Finding a crystal with a chosen transverse speed of sound among crystals that contain aluminium

The target is a transverse speed of sound of 2.48 km/s, within 0.07 km/s, among 12 crystals that contain aluminium. Calculations with PET-OMat-S in UPET were done for one candidate at a time.

For each candidate, the known mean atomic mass is shown in the table below.

| candidate | structure | mean atomic mass (u) |
|---|---|---|
| Al2Ga3In4BSb10 | C2 | 97.5 |
| Al3RhIr2 | P4/mmm | 94.7 |
| AlBAs2 | P3m1 | 46.9 |
| AlPt | P2_13 | 111.0 |
| ZrAl3 | Cu3Au type | 43.0 |
| TiAl2Co2 | I4/mmm | 43.9 |
| Al3InAg4Te8 | C2 | 103.0 |
| AlGa5Sb6 | P31m | 92.2 |
| LiAlS2 | I-42d | 24.5 |
| YAlGaN3 | Cc | 37.9 |
| Al3GaSb4 | Amm2 | 79.7 |
| AlGa4Sb5 | I-4 | 91.5 |

Earlier results for crystals that contain aluminium show that those with a higher mean atomic mass mostly have a lower transverse speed of sound, and this was used to guide the choice of candidates.

The search started with LiAlS2, giving a transverse speed of sound of 3.45 km/s. As this is too high, a crystal with a higher mean atomic mass was needed, and AlBAs2, at 46.9 u, gives 3.82 km/s. The result for AlBAs2 moved away from the target, against the rule of thumb, so the mean atomic mass is clearly not all that matters. The search continues below. Since the result is too high, I moved to Al3InAg4Te8, whose mean atomic mass is higher at 103.0 u, and this gives 1.70 km/s. The last two results give a linear estimate of about 82.4 u for the mean atomic mass. Among those left, Al3GaSb4 comes nearest at 79.7 u, and its result is 2.56 km/s. A linear estimate based on the last two results suggests a mean atomic mass of about 81.9 u. Of the remaining crystals, AlGa4Sb5 (91.5 u) lies nearest to this, and its result is 2.44 km/s. Since this is within the tolerance, the search ended here with the crystal that was being looked for, having needed five runs.